This search asks at which pressure GeSnTe2 (Pmn2_1) reaches a change in volume per atom of −6.241 %, within 0.300 %. VASP with rev-vdW-DF2 supplies the values. The available runs use 1, 2, 3 and 4 GPa, and nothing lies in between.

A first run at 3 GPa returns −8.355 %.

We need a second point, because the value is too low and one run does not show the way. At 2 GPa we get −6.183 %.

The search ends here, since the result matches −6.241 % within the tolerance.

The runs suggest, by interpolation, that exactly −6.241 % lies at about 2.03 GPa.